At which biaxial strain in the (001) plane does the volume per atom of Mg3ZnS4 (Pm-3m) come to 16.455 Å³, within 0.030 Å³? We determine this with PBEsol in Quantum ESPRESSO 7.5. The available settings are -2.25, -1.5, -0.75 and 0 %, and no others.

We start at 0 % and obtain 16.965 Å³. The value so far is too high. Since stretching a crystal usually gives it more volume, the next run moves to -1.5 %, which gives 16.611 Å³. A linear estimate from the last two runs places the target near -2.16 %. We run at -2.25 %, the closest setting available, and obtain 16.437 Å³. This is close enough to the target of 16.455 Å³, which ends the search after three runs.

The following table summarises all of these runs in the sequence in which they are carried out.

| strain (%) | volume per atom (Å³) |
|---|---|
| 0 | 16.965 |
| -1.5 | 16.611 |
| -2.25 | 16.437 |